The question is which of 17 crystals that contain copper has a density of 4.097 g/cm³, within 0.400 g/cm³. The density is calculated for one candidate at a time with SevenNet-l3i5 in SevenNet.

Each candidate's mean atomic mass, known beforehand, appears in the table below.

| candidate | structure | mean atomic mass (u) |
|---|---|---|
| CoCuAu2Sn4 | P2/m | 123.91 |
| CuAu3 | Cu3Au type | 163.61 |
| Cs3CuS | P6_3/mmc | 98.87 |
| Mg2ZnCuO4 | P4mm | 30.19 |
| AlCuPt2 | I-4m2 | 120.17 |
| Al3CuRh | P-3m1 | 49.48 |
| BaCuIrAs2 | I-4m2 | 108.59 |
| FeCu3S4 | P-43m | 46.84 |
| TiCuSb | P6_3/mmc | 77.72 |
| HfVCu2O4 | P4/mmm | 52.56 |
| Cu2AgAuSn4 | P3m1 | 113.35 |
| MgZnCu | Imma | 51.08 |
| InCuSe2 | R-3m | 84.08 |
| Cu2H3BrO3 | R-3m | 28.67 |
| Cu7Ag2Sn2Sb | P3m1 | 84.98 |
| AlCoCu | Pm | 49.82 |
| PdCu3N | Pm-3m | 62.21 |

Guiding the choice is a trend seen in earlier results for crystals that contain copper, where a higher mean atomic mass mostly goes with a higher density. First in line is Al3CuRh, whose density is 5.317 g/cm³. Too high. Next comes Cu2H3BrO3, whose mean atomic mass is lower, at 28.67 u, and its result is 4.162 g/cm³. Thus the crystal being looked for is found after two runs.